Among 12 films that contain magnesium, the search is for one with a surface energy of 2.19 J/m² within 0.07 J/m², using r2SCAN calculations in the unnamed plane-wave code, one candidate at a time.

The table below lists the mean nearest-neighbour distance for each candidate, taken from earlier calculations.

| candidate | crystal structure | film | mean nearest-neighbour distance (Å) |
|---|---|---|---|
| MgGa2SiN4(100) | I-42m | 11.4 Å | 1.8204 |
| Mg2PtSn(0001) | P6_3/mmc | 8.4 Å | 2.7172 |
| MgHgTe2(11-20) | R3m | 9.2 Å | 2.7619 |
| Mg2Ge(311) | antifluorite | 9.6 Å | 2.6321 |
| MgNbPt2(110) | P4/mmm | 4.0 Å | 2.7051 |
| MgCd4Te4S(010) | Cm | 6.9 Å | 2.6663 |
| MgTaNbO6(001) | P-42_1m | 9.2 Å | 1.8763 |
| MgCu4P2(001) | P4_2/mnm | 7.4 Å | 2.3007 |
| MgZn3Cd2O6(10-10) | P31m | 15.3 Å | 1.9733 |
| MgCdSe2(11-20) | R3m | 8.6 Å | 2.5472 |
| MgGeP2(010) | Pna2_1 | 8.2 Å | 2.3279 |
| MgNb2S4(100) | Pnnm | 8.6 Å | 2.4540 |

In earlier results for films that contain magnesium, the surface energy is mostly lower where the mean nearest-neighbour distance is larger. This is used to choose the next candidate. A first calculation, for Mg2PtSn(0001), yields a surface energy of 0.94 J/m². The value lies below the target, so the search turns to a smaller mean nearest-neighbour distance and takes MgCu4P2(001), at 2.3007 Å. This gives 0.95 J/m². With the result too low, MgGa2SiN4(100) is chosen for its smaller mean nearest-neighbour distance of 1.8204 Å. It yields 3.51 J/m². Drawing a straight line through the two latest results gives a mean nearest-neighbour distance of about 2.0681 Å. Among the remaining crystals, MgZn3Cd2O6(10-10) (1.9733 Å) is nearest, with a result of 0.93 J/m². Linear estimation from the last two results suggests a mean nearest-neighbour distance of about 1.8986 Å. With 1.8763 Å, MgTaNbO6(001) is the nearest candidate left. It yields 2.15 J/m². Thus the crystal being looked for is found after five runs.